We look for the biaxial strain in the (001) plane that brings the minimum direct gap of PbTiO3 (P4mm) to 3.765 eV. A deviation of 0.010 eV is allowed. The method is r2SCANh, in VASP. Before these calculations, the structures were relaxed with PBE. We can run the calculation at -2, -1, 0, +1 and +2 % only.

The calculation at 0 % comes first. It gives 3.925 eV. The value is above the target. The direction is not yet known. A second run at -1 % gives 3.840 eV. A linear estimate from the last two runs gives about -1.9 %. The closest setting we can use is -2 %. The result is 3.758 eV. This meets the target 3.765 eV. No further runs are needed.

Here are all the runs, in the order in which they were made.

\begin{tabular}{lr}
\hline
strain (\%) & minimum direct gap (eV) \\
\hline
0 & 3.925 \\
-1 & 3.840 \\
-2 & 3.758 \\
\hline
\end{tabular}